The question was at which biaxial strain in the (0001) plane the mean nearest-neighbour distance of MgS (P3m1) comes to 2.4561 Å, within 0.0010 Å. I answered it by calculations with r2SCAN in the unnamed code. Runs are possible only at the following settings: -1, 0, +1 and +2 %.

I began at 0 %, which gave 2.4510 Å. With the result too low, I relied on the fact that stretching a crystal usually moves its atoms apart. That points towards +2 %, which gave 2.4584 Å. The last two runs, joined by a straight line, suggest about +1.4 %. At +1 %, the nearest setting available, the result was 2.4560 Å. As this is within the tolerance, no further runs were needed. The search took three runs in total.